Target maximum zone-centre phonon frequency without LO shift: a search over crystals of space group R3

Calculations with PET-OMat-S+D3(BJ) in UPET 0.3.1 are run on 12 crystals of space group R3, one after the other, until one has a maximum zone-centre phonon frequency without LO shift of 287 cm⁻¹ within 7 cm⁻¹.

The following table gives the bulk modulus of every candidate. The values come from earlier calculations.

\begin{tabular}{lr}
\hline
candidate & bulk modulus (GPa) \\
\hline
Sn3Se4S2 & 34.04 \\
TiPbI6 & 11.93 \\
AlGa4InAs6 & 63.83 \\
BiSbI6 & 11.25 \\
SnPbCl6 & 12.41 \\
Li2WSnO6 & 134.76 \\
TiPbBr6 & 12.66 \\
ScGaCl6 & 16.99 \\
Sn3SeS5 & 27.53 \\
LuScCl6 & 14.87 \\
In8As7P & 54.55 \\
TiPbCl6 & 13.48 \\
\hline
\end{tabular}

Earlier data on crystals of space group R3 show a trend. A higher bulk modulus mostly comes with a higher maximum zone-centre phonon frequency without LO shift.

In8As7P is calculated first. The maximum zone-centre phonon frequency without LO shift is 300 cm⁻¹. Too high. Next is Sn3Se4S2, whose bulk modulus is lower at 34.04 GPa. The result is 294 cm⁻¹. This crystal is the one that was looked for.